Calculations with SevenNet-l3i5 in SevenNet were used to determine the biaxial strain in the (100) plane for which ScAlN2 (P4/mmm) reaches a strain normal to the plane of 0.66 %, within 0.10 %. The available runs are restricted to -2.4, -1.2, +1.2 and +2.4 %, and intermediate settings were not computed.

We started at +1.2 %, which gives −0.64 %. Given that a crystal that is stretched in a plane usually gets thinner across it, a value that is too low points toward −1.2 %, and the run there gave 0.69 %. The result falls within the tolerance, so no further runs are needed. In total the search took two runs.